I want the pressure at which Ge2Sn2Se3S (Pm) has a volume per atom of 23.10 Å³, to within 0.10 Å³. To find it, I run rev-vdW-DF2 calculations in VASP. For the calculations, I am limited to 0, 1.5, 3 and 4.5 GPa.

I start at 0 GPa, which gives 24.96 Å³. The result is too high. I know that pressure lowers the volume per atom, so the next setting is 3 GPa. It gives 23.08 Å³. That is close enough to the target of 23.10 Å³, and I stop.